Question: at what strain along [0001] under uniaxial stress does the volume per atom of VAuO2 (R-3m) reach 13.57 Å³, within 0.01 Å³? I answered this with PBE+D3(BJ) calculations in the unnamed plane-wave code. Only 0, +0.75, +1.5 and +2.25 % can be run, and nothing in between.

At 0 % the result is 13.38 Å³.
Current result: too low. Stretching a crystal usually gives it more volume, so the correction points one way, and +0.75 % is the next run. It gives 13.47 Å³.
From a linear estimate the target lies at about +1.58 %, so next is +1.5 %, the closest available. It gives 13.57 Å³.
The target was 13.57 Å³, and this result is within the tolerance, which ends the search.